Calculations with PBE in GPAW are used, one candidate at a time, to find which of 11 crystals of three elements has a mean nearest-neighbour distance of 2.90 Å to within 0.04 Å.

For all candidates, the known mean atomic mass is given in the following table.

```
candidate  structure  mean atomic mass (u)
InBAs2         P-4m2                    69
KYS2            R-3m                    48
YAlO3            R3m                    33
Cs2SnCl6       Fm-3m                    66
YNbO4           P2/c                    41
Cd2SeS         P-6m2                    84
ZrSnO3          P4mm                    52
AlGaSe3         C2/m                    67
GaAlN2          P3m1                    31
K4SnS4         P-43m                    45
Sb2TeS2       I4/mmm                    87
```

Earlier results for crystals of three elements show that those with a higher mean atomic mass mostly have a larger mean nearest-neighbour distance. This guides the choice among the candidates.

A first calculation for YAlO3 yields 1.95 Å.

With the value too low, Cd2SeS follows, having a higher mean atomic mass of 84 u. It gives 2.80 Å.

Next comes Sb2TeS2, chosen for its higher mean atomic mass of 87 u because the last result was too low, and it yields 2.87 Å.

Here the tolerance is met, and this crystal is the one that was looked for.